Which share of B replaced by Al brings the transverse speed of sound of BP (zinc blende) to 7.42 km/s? We accept results within 0.10 km/s. Each run is done with Quantum ESPRESSO at the PBEsol level. The list of possible settings is fixed: 0, 25, 50, 75 and 100 %. Runs at other settings are not possible.

The first run, at 75 %, gives 4.83 km/s. This is too low. One run does not show which way to go, so we try 50 % next. It gives 5.33 km/s. Right direction, too short a step. A run at 0 % gives 7.37 km/s. The result falls within the tolerance. The search is done, with three runs in total.